# Finding the thickness of a film with (110) faces at which PbTe (rock salt) reaches a target surface energy

This section determines which thickness of a film with (110) faces brings the surface energy of PbTe (rock salt) to 0.426 J/m² within 0.005 J/m², using LDA in the unnamed plane-wave code. Calculations are available only at 4.5, 9, 13.5 and 18.1 Å.

The first run, at 4.5 Å, gives 0.330 J/m². A value that is too low at the extreme setting of the range leaves only one direction open. The search continued with 9 Å and obtained 0.398 J/m². The last step went in the right direction but not far enough, so the next run is made further on, at 13.5 Å. It gives 0.426 J/m². This satisfies the tolerance around the target 0.426 J/m², and the search concludes after three runs.